**Finding the biaxial strain in the (001) plane that gives Hf2TaSeS5 (Cm) the wanted density**

We want the biaxial strain in the (001) plane at which Hf2TaSeS5 (Cm) has a density of 6.708 g/cm³, within 0.020 g/cm³. The calculations for this are done with PBE+D3(BJ) in VASP 6.6.1. For this question, the runs are limited to -1.5, 0, +1.5 and +3 %. Other settings cannot be computed here.

At +3 %, the first calculation gives 6.558 g/cm³. The current result is too low. We can use what we know, namely that stretching a crystal usually lowers its density, to pick 0 % as the next setting. It gives 6.880 g/cm³.

With a straight line through the two latest results, we expect the target near +1.6 %. The nearest setting we have is +1.5 %, and there we get 6.715 g/cm³. This result is within the tolerance, and we are done after three runs.